Adjusting strain along [0001] under uniaxial stress to reach a target minimum direct gap in Ga2AsP (R3m)

We want the strain along [0001] under uniaxial stress at which Ga2AsP (R3m) has a minimum direct gap of 0.70 eV, with a tolerance of 0.01 eV. Each run is a PBE calculation in Quantum ESPRESSO. The available settings are 0, +0.8, +1.6 and +2.4 %. Values between them cannot be run.

Starting at 0 %, the calculation gives 0.72 eV.

The result of the first run, made at the edge of the range of settings, was above the target. This leaves settings on one side only. Of these, +0.8 % is run next, with the result 0.66 eV.

The search ends without a match. The target of 0.70 eV lies between the results for the neighbouring settings 0 % and +0.8 %, but neither result is within the tolerance. The closer of the two is 0 %, with 0.72 eV. A straight line between the two results reaches the target at about +0.27 %.